### Screening crystals that contain phosphorus for a target band gap

The target is a band gap of 1.981 eV, within 0.070 eV, among 10 crystals that contain phosphorus. The band gap is obtained for one candidate at a time from PBE calculations in the unnamed code.

The table below gives, for each candidate, the mean nearest-neighbour distance from earlier calculations.

| candidate | structure | mean nearest-neighbour distance (Å) |
|---|---|---|
| Al6Sb3AsP2 | P31m | 2.49 |
| AlP | wurtzite | 2.38 |
| Ga4SbAs2P | P-42m | 2.48 |
| Al3Ga2P5 | I-4m2 | 2.38 |
| Cd4Cu4AsP3 | P-43m | 2.60 |
| Al2Ga2InAs2P3 | Cm | 2.43 |
| In4BiSbP2 | Cm | 2.67 |
| AlInBiP | P3m1 | 2.62 |
| AlIn3As2P2 | Amm2 | 2.52 |
| ScTaP2Cl2 | R-3m | 2.56 |

In earlier results for crystals that contain phosphorus, the mean nearest-neighbour distance and the band gap mostly move in opposite directions: a larger mean nearest-neighbour distance goes with a smaller band gap. This is used to select candidates.

1. A first calculation for ScTaP2Cl2 yields 0.000 eV.
2. Since the value is too low, a candidate with a smaller mean nearest-neighbour distance follows, namely AlP with 2.38 Å. The calculation gives 1.963 eV.

This identifies the crystal sought, after two runs.